Screening crystals that contain gallium by their maximum zone-centre phonon frequency without LO shift

Our goal is a maximum zone-centre phonon frequency without LO shift of 239 cm⁻¹, within 20 cm⁻¹, and the candidates are 12 crystals that contain gallium. Each is calculated separately with PET-OMat-S using UPET.

From earlier calculations, we know the bulk modulus of each candidate. The values are collected in the table below.

```
candidate            bulk modulus (GPa)
Ga5B2N7 (R3m)                       198
BaGa4Ag3 (P4/mmm)                    50
Al4GaIn7N12 (P3m1)                  140
ScGaN2 (P4/mmm)                     191
AlGa2P3 (Imm2)                       77
Ga3InSb3As (Cm)                      44
ZnGa6SiN8 (P-42m)                   169
Sc3Al3Ga2Ru (P-62m)                  95
AlGa6P4N3 (R3m)                      93
GaFeMo (I4mm)                       182
Ga2TlP3 (I-4m2)                      62
Al2GaSb3 (Imm2)                      48
```

Since earlier results for crystals that contain gallium show that a higher bulk modulus mostly goes with a higher maximum zone-centre phonon frequency without LO shift, the bulk modulus of each candidate serves as a guide in choosing which one to try.

Our first calculation is for Al2GaSb3, and it returns a maximum zone-centre phonon frequency without LO shift of 306 cm⁻¹. Because the last value is too high, the next candidate should have a lower bulk modulus. Ga3InSb3As, at 44 GPa, is chosen and yields 227 cm⁻¹. With that, the search is over, since this crystal matches the target within the tolerance after two runs.